At which thickness of a film with (001) faces does the density of states near the Fermi level of TiSi2 (Cmcm) reach 0.34 states/eV per atom, within 0.02 states/eV per atom? Calculations with PBEsol in SIESTA are used to answer this. Calculations are available at 3.6, 5.3, 7.1 and 8.9 Å and at no other settings.

The first run, at 5.3 Å, gives 0.50 states/eV per atom. Because one result cannot indicate the direction, and this one lies above the target, a second point at 3.6 Å is calculated. It comes out at 0.69 states/eV per atom. That step moved the value away from the target. The search therefore turns to the other side, to 7.1 Å, which gives 0.46 states/eV per atom. Moving the same way as before, but further, the next run at 8.9 Å gives 0.34 states/eV per atom. This lies within the tolerance of the target, and the search ends after four runs.

In the table below, the runs are listed once more, in the order in which they were performed.

| thickness (Å) | DOS within 0.2 eV of the Fermi level (states/eV per atom) |
|---|---|
| 5.3 | 0.50 |
| 3.6 | 0.69 |
| 7.1 | 0.46 |
| 8.9 | 0.34 |